Finding the biaxial strain in its plane that gives MoTe2 (single layer) a chosen band gap

This section describes a search for the biaxial strain in its plane that brings the band gap of MoTe2 (single layer) to 0.796 eV, within a tolerance of 0.010 eV. All runs used PBE in CP2K 2026.2. Runs could be performed only at 0, +1.2, +2.4 and +3.6 %.

We started at 0 %, which gives 1.018 eV. Because the first run was made at an extreme setting and its value came out too high, the search can move in one direction only. With +1.2 %, the result is 0.934 eV. Fitting a straight line to the last two points gives an estimate of about +3.2 %. The next run is at the nearest available setting, +3.6 %, and gives 0.793 eV. The result falls within the tolerance, which completes the search after three runs.